The target was a change in volume per atom of -7.89 %, within 0.30 %, for ZrAg (P4/nmm), to be reached by choosing the pressure. The calculations were done with PBEsol in the unnamed plane-wave code. No runs were possible at settings other than 3, 6, 9 and 12 GPa.

A first run was made at 9 GPa, giving -6.21 %. Since the result was too high and a single run did not show the direction, 6 GPa was tried next. The value there was -4.36 %. The straight line through the two latest points met the target at about 11.7 GPa. At 12 GPa, the nearest available setting, the result was -7.88 %. This met the target within the tolerance. In all, three runs were made.